### Finding the biaxial strain in the (001) plane that gives NbSiAs (P4/nmm) a target basal-plane product of resistivity and mean free path

At which biaxial strain in the (001) plane does the basal-plane product of resistivity and mean free path of NbSiAs (P4/nmm) reach 39.1 ×10⁻¹⁶ Ω m², within 0.2 ×10⁻¹⁶ Ω m²? Answered by PBEsol calculations in the unnamed plane-wave code. The settings are limited to -3.6, -2.4, -1.2 and 0 %.

First run at −1.2 %: 42.6 ×10⁻¹⁶ Ω m².

Too high, and the direction is not yet known, so a second run at −2.4 %: 41.5 ×10⁻¹⁶ Ω m².

Still short of the target. Continuing to −3.6 % gives 39.2 ×10⁻¹⁶ Ω m².

This is within tolerance, and the search ends after three runs.